Which of 8 crystals of space group P6_3/mcm that contain silicon has a bulk modulus of 174 GPa, to within 3 GPa? The bulk modulus is calculated with MACE-MPA-0 in MACE, one candidate at a time. The formation energy of every candidate is already known from earlier calculations. The values are these.

| candidate | formation energy (eV/atom) |
|---|---|
| Ti3W2Si3 | -0.589 |
| Y2Si3O9 | -3.258 |
| Zr3Ta2Si3 | -0.778 |
| In2Si3O9 | -2.447 |
| Zr3Mo2Si3 | -0.734 |
| Hf3W2Si3 | -0.607 |
| Lu2Si3O9 | -3.272 |
| Nb3W2Si3 | -0.434 |

For crystals of space group P6_3/mcm that contain silicon, earlier results link a higher formation energy with a higher bulk modulus in most cases. That trend steers the choice of candidate.

For In2Si3O9, the first candidate, the bulk modulus is 132 GPa. Since the value is too low, Zr3Ta2Si3 is chosen for its higher formation energy of -0.778 eV/atom. Its result is 167 GPa. A straight line through the two latest results meets the target at a formation energy of about -0.444 eV/atom. Nb3W2Si3 (-0.434 eV/atom) is the nearest still untried, and it gives 230 GPa. A straight line through the last two results puts the target at a formation energy of about -0.740 eV/atom. Of those left, Zr3Mo2Si3 comes nearest (-0.734 eV/atom) and gives 173 GPa. This is the crystal in question, and the search ends.